Which of 11 crystals of 5 elements has a formation energy of −0.42 eV/atom, within 0.09 eV/atom? The formation energy is calculated with PBEsol in VASP, one candidate at a time.

For each candidate, the volume per atom is already known from earlier calculations and is given below.

```
candidate       structure  volume per atom (Å³)
ScFeBiSbO6             R3                 13.05
RbCdCO3F            P-6m2                 14.56
YInMoSiS8           I-4m2                 23.61
Zn2Hg2TeSe2S          R3m                 26.02
HfTiWMoSi4           Pmm2                 15.05
Al2Ga2GeSb2Te          C2                 27.74
Li4Zr2SiGeO10       P-4m2                 11.20
BaCaMgTeO6          F-43m                 12.61
Sr3CaHf2Sn2O12        P-4                 13.17
Cs2Pb2I3Br2Cl        Fmmm                 43.63
Cs4NaTa2AgS8         F222                 32.76
```

Since earlier results for crystals of 5 elements show a larger volume per atom mostly going with a higher formation energy, the volume per atom is used to guide the choice.

The first result is that of Al2Ga2GeSb2Te: −0.13 eV/atom.

This is above the target, and YInMoSiS8 is chosen next for its smaller volume per atom of 23.61 Å³. It yields −0.66 eV/atom.

According to a straight line through the last two results, a volume per atom of about 25.48 Å³ should meet the target. The closest of the remaining crystals is Zn2Hg2TeSe2S, with 26.02 Å³, which gives −0.35 eV/atom.

This matches the target of −0.42 eV/atom, so the search stops with this crystal.